Which of 16 crystals that contain oxygen has a maximum zone-centre phonon frequency without LO shift of 1126 cm⁻¹, within 20 cm⁻¹? We compute the maximum zone-centre phonon frequency without LO shift one candidate at a time with PET-OMAD-S in UPET 0.3.1.

Earlier calculations give the mean nearest-neighbour distance of each candidate:

```
candidate   structure  mean nearest-neighbour distance (Å)
CaCuO2         P4/mmm                                 2.05
SnSiO4           Cmmm                                 1.84
YAsO4          I4_1/a                                 1.83
WSnO5            I4mm                                 1.86
Ga2O3            C2/m                                 1.87
InCuO2           R-3m                                 1.91
CrW2O9          P-3m1                                 1.84
La3Ta2N3O4      I-4m2                                 2.16
SnO2           C222_1                                 1.94
BaO          P6_3/mmc                                 2.60
TaInO4       I4_1/amd                                 2.00
KSbO3             R-3                                 2.13
Na2ZrMoO6          R3                                 2.02
SiO2              R32                                 1.62
SrMoO4         I4_1/a                                 1.91
W3MoO12          Pmm2                                 1.82
```

Earlier results for crystals that contain oxygen show that those with a larger mean nearest-neighbour distance mostly have a lower maximum zone-centre phonon frequency without LO shift, which guides the choice. First up is Ga2O3: 726 cm⁻¹. Below the target, hence SiO2 next, whose mean nearest-neighbour distance of 1.62 Å is smaller. Result: 1124 cm⁻¹. The target, 1126 cm⁻¹, is met within tolerance, so the search ends with this crystal after two runs.